Runs with SevenNet-0 in SevenNet 0.13.0 are used to find the share of Ti replaced by Nb at which TiC (rock salt) reaches a volume per atom of 10.7 Å³. A deviation of up to 0.1 Å³ is accepted. The runs are limited to 0, 33.3, 66.7 and 100 %.

At 0 %, the first run yields 10.2 Å³.

The first run at an extreme setting gave a value that was too low. This leaves settings on one side only. We therefore try 33.3 %. The result is 10.6 Å³. The result lies within the tolerance. No further runs are needed.